The band gap of AlGaO3 (C2/m) should come to 2.75 eV, within 0.03 eV. I search over the biaxial strain in the (010) plane, with PBE+D3 in SIESTA. Before computing the values, I relaxed the structures with PBE. Only -1.2, 0, +1.2 and +2.4 % can be computed, so I stay with those.

I begin with 0 % and get 2.92 eV. The result is too high. With only one point I do not know which way to move, so I run +2.4 %: 2.58 eV. From a straight line through the last two runs: about +1.2 %. Next run at +1.2 %, the closest I can use. Result: 2.76 eV. That meets the target of 2.75 eV, and I end the search.

Below are all runs, in the order in which I ran them.

| strain (%) | band gap (eV) |
|---|---|
| 0 | 2.92 |
| 2.4 | 2.58 |
| 1.2 | 2.76 |